This page records a search among 11 crystals of space group Cm that contain phosphorus for a band gap of 2.2 eV, within 0.1 eV. Each candidate is calculated in turn with HSE06@PBE in GPAW. Prior to these calculations, the structures were relaxed with PBE. Already available for all candidates is the mean atomic mass, as listed below.

```
candidate,mean atomic mass (u)
Al2Ga3As4P,59.4
Ca2Be4As3P,37.2
Al3Ga2InP6,43.4
Al2Ga3Sb2As2P,68.7
Al4SbAsP2,45.8
Ga5InAs5P,72.4
AlGaIn2As2P2,67.3
Al8GaInP10,35.5
AlGa4Sb2P3,64.2
Ga4B3P7,37.7
AlGa3In2P6,54.3
```

The candidates were chosen with the help of a trend seen in earlier results for crystals of space group Cm that contain phosphorus: where the mean atomic mass is higher, the band gap is mostly smaller.

Al2Ga3As4P is calculated first, and its band gap comes out as 1.7 eV. Too low a value is found, so the search moves to a lower mean atomic mass. For Al3Ga2InP6, with 43.4 u, 2.2 eV is obtained. With this, the sought crystal is found, and no further candidates were calculated.